A target defect formation energy among point defects in crystals that contain indium

Task: pick out, from 12 point defects in crystals that contain indium, one with a defect formation energy of -0.49 eV (within 0.10 eV). The defect formation energy comes from PBE+D3(BJ) runs in VASP, one crystal per run. From earlier calculations we have the maximum shift of a host atom of all candidates. The table lists them.

```
candidate    crystal structure                                                defect  max. shift of a host atom (Å)
In4Te2SeS                 P3m1            In vacancy (site 1 of 4), cell of 31 atoms                           1.24
In4TeSe2S                 P3m1            In vacancy (site 1 of 4), cell of 31 atoms                           0.85
GaIn3Se2S2                P3m1            S vacancy (next to 3 In), cell of 31 atoms                           0.24
In2TeSe                    R3m                   Se-on-Te antisite, cell of 28 atoms                           0.08
GaInSeS                    R3m                           S vacancy, cell of 27 atoms                           0.21
GaIn3Te2Se2               P3m1    Se-on-Te antisite (next to 3 In), cell of 32 atoms                           0.06
Ga2In2SeS3                P3m1  In vacancy (next to 1 Ga and 3 Se), cell of 31 atoms                           1.25
GaIn3Se3S                 P3m1  In vacancy (next to 1 In and 3 Se), cell of 31 atoms                           1.24
GaIn3Se4                  P3m1                   In-on-Ga antisite, cell of 32 atoms                           0.17
Ga3InTe4                  P3m1            Ga vacancy (site 2 of 3), cell of 31 atoms                           1.23
InSbTe2Se                  R3m            Sb vacancy (site 1 of 2), cell of 29 atoms                           0.41
InSb3S6                    R3m      S-on-Sb antisite (site 2 of 3), cell of 30 atoms                           0.29
```

Among point defects in crystals that contain indium, a larger maximum shift of a host atom mostly goes with a higher defect formation energy. We use this to choose the next candidate.

Our first choice is the In vacancy in Ga2In2SeS3. The calculation gives 2.55 eV. Too high. The next candidate should have a smaller maximum shift of a host atom. We take the Se-on-Te antisite in GaIn3Te2Se2 (0.06 Å), which gives -0.52 eV. This is the crystal we were looking for.